Target mean nearest-neighbour distance of Na2CO3 (P6_3/mmc): determination of the share of Na replaced by Li

The share of Na replaced by Li is sought at which Na2CO3 (P6_3/mmc) has a mean nearest-neighbour distance of 1.678 Å within 0.004 Å. Each run is a SevenNet-l3i5+D3(BJ) calculation in SevenNet 0.13.0. The accessible settings are limited to 0, 25, 50, 75 and 100 %.

The search begins at 75 %, giving 1.641 Å. This is too low, and one run does not show which way to go, so a second run follows at 50 %. It gives 1.670 Å. The change went the right way but not far enough. At 0 %, further on, the result is 1.689 Å. By a straight line through the last two results, the target lies at about 29 %. Run at the nearest setting, 25 %: 1.680 Å. The result is within the tolerance, so the search stops here, after four runs.